Setting strain along [001] under uniaxial stress to reach a given density in ZrO2 (P2_1/c)

Search over strain along [001] under uniaxial stress for ZrO2 (P2_1/c). Goal: density = 5.571 g/cm³ within 0.004 g/cm³. Runs: MACE-MPA-0, MACE 0.3.16. Runs are available only at -1, 0, +1 and +2 %.

The first calculation, at 0 %, gives 5.541 g/cm³. -1 % was chosen next because stretching a crystal usually lowers its density and the value so far is too low. It gives 5.570 g/cm³. This is within the tolerance around the target of 5.571 g/cm³, so the search ends here after two runs.